We determine the strain along the line at right angles to a shortest lattice vector under uniaxial stress at which the ionisation energy of ZrHfO4 (single layer) reaches 7.86 eV to within 0.01 eV, using PBE calculations performed with GPAW. The crystal structures were relaxed beforehand with PBEsol. The available runs are restricted to settings of -1, 0, +1 and +2 %.

We begin at 0 %, which gives 7.82 eV. The value lies below the target. To establish the direction of change, a second run at +2 % is made, giving 7.74 eV. A linear estimate based on the last two runs places the target near -1.0 %. The closest available setting is -1 %, which yields 7.86 eV. This value lies within the tolerance, and the search therefore ends after three runs.